At which pressure does the volume per atom of AlAs (zinc blende) reach 21.85 Å³, to within 0.07 Å³? We answer this with PBEsol calculations in SIESTA. Runs are possible only at the following settings: 0, 1.5, 3, 4.5 and 6 GPa.

At 0 GPa, the first result is 23.28 Å³.
Because pressure lowers the volume per atom, a value that is too high calls for 3 GPa next. This run gives 22.39 Å³.
A straight line through the last two runs reaches the target at about 4.8 GPa. The nearest available setting is 4.5 GPa, which gives 22.00 Å³.
Still short of the target, so we move on to 6 GPa, which gives 21.64 Å³.
No setting meets the target of 21.85 Å³. The neighbouring settings 4.5 GPa and 6 GPa give results on either side of it, but neither falls within the tolerance. The closer one is 4.5 GPa, with 22.00 Å³. A straight line between the two results reaches the target at about 5.1 GPa.